We calculate the mean nearest-neighbour distance of Al4Te3Se3 (P2/m) with PBE+D3(BJ) in VASP 6.6.1 at several values of the biaxial strain in the (001) plane, and stop when it reaches 2.581 Å within 0.002 Å. At present the workflow accepts just the settings -1.5, -0.75, 0, +0.75 and +1.5 %.

The first run, at 0 %, gives 2.587 Å.

The current value is too high, and stretching a crystal usually moves its atoms apart. The next run therefore uses -0.75 % and returns 2.580 Å. This falls within the tolerance, which completes the search in two runs.